We're looking among 9 films with (100) faces that contain germanium for one with an ionisation energy of 4.273 eV, give or take 0.040 eV. Each candidate is calculated with PBE in GPAW, one after the other.

Each candidate's band gap is already known from earlier calculations, and the table shows them.

```
candidate         crystal structure              film  band gap (eV)
SiGeN2O(100)                   P2_1            14.5 Å          2.813
Si3Ge(100)                       C2   6.7 Å, H-capped          0.678
Ge3Sn2(100)                    C2/m   6.2 Å, H-capped          1.101
MgGeN2(100)                  Pna2_1             5.6 Å          1.452
Ge3Sn(100)                   Pmn2_1   6.3 Å, H-capped          1.709
SiGe(100)                      Pmma  11.9 Å, H-capped          1.007
Sc2GeTe2Se2(100)               Imm2             8.5 Å          0.557
GeSe2(100)                     Fdd2            12.7 Å          1.165
Ge5C(100)                      Imm2             3.8 Å          0.741
```

The choice is guided by earlier results for films with (100) faces that contain germanium, in which a larger band gap mostly came with a higher ionisation energy.

For the first run we take Ge3Sn(100) and get 4.993 eV. Too high. We go to a smaller band gap and take SiGe(100), whose band gap is 1.007 eV. That gives 4.521 eV. A linear estimate from the last two results points to a band gap of roughly 0.638 eV. So we take Si3Ge(100), whose band gap is 0.678 eV, and get 4.253 eV. Since the result is within the tolerance of the target value, this is the crystal we wanted.